Problem: which of 10 crystals of space group R-3m has a basal-plane lattice thermal conductivity at 300 K of 11 W/(m K), within 1 W/(m K)? The basal-plane lattice thermal conductivity at 300 K is calculated with PET-OMAD-S in UPET, one candidate at a time.

The following table lists the transverse speed of sound of each candidate, known from earlier calculations.

```
candidate  transverse speed of sound (km/s)
KLaS2                                 2.333
MgZnO2                                4.056
YSc2InN4                              4.382
KYS2                                  3.012
RbLaS2                                2.116
RbYS2                                 2.693
MgGeN2                                5.280
RbScS2                                3.046
NaCoO2                                4.082
RbBiS2                                2.092
```

Within crystals of space group R-3m, earlier results show that candidates with a higher transverse speed of sound mostly have a higher basal-plane lattice thermal conductivity at 300 K. The next candidate is chosen accordingly.

First candidate: RbLaS2, with 2 W/(m K). Too low. Next is a crystal with a higher transverse speed of sound, namely KYS2 (3.012 km/s), which gives 6 W/(m K). A line through the last two points meets the target at a transverse speed of sound of about 4.132 km/s. NaCoO2, with 4.082 km/s, lies closest and yields 41 W/(m K). From the last two results, a straight line places the target near a transverse speed of sound of 3.165 km/s. Nearest among those left: RbScS2 (3.046 km/s). Result: 5 W/(m K). The value is below the target. The next candidate, MgZnO2, has a higher transverse speed of sound of 4.056 km/s and yields 11 W/(m K). This crystal meets the target 11 W/(m K) within the tolerance, so it is the one sought. The search ends after five runs.